At which share of Si replaced by Ge does the band gap of Si2N2O (Cmc2_1) reach 4.0 eV, within 0.1 eV? Calculations with LDA in VASP answer this. All crystal structures had been relaxed with PBE before these calculations. We can run at 0, 25, 50, 75 and 100 % and at no other setting.

First result: 2.5 eV, at 100 %. Since the first run was already at an end of the range and came out too low, all remaining settings lie on one side. 75 % is next and gives 3.0 eV. A straight line through the last two runs reaches the target near 25 %. The nearest available setting, 25 %, gives 4.0 eV. This lies close enough to the target of 4.0 eV, and the search is complete after three runs.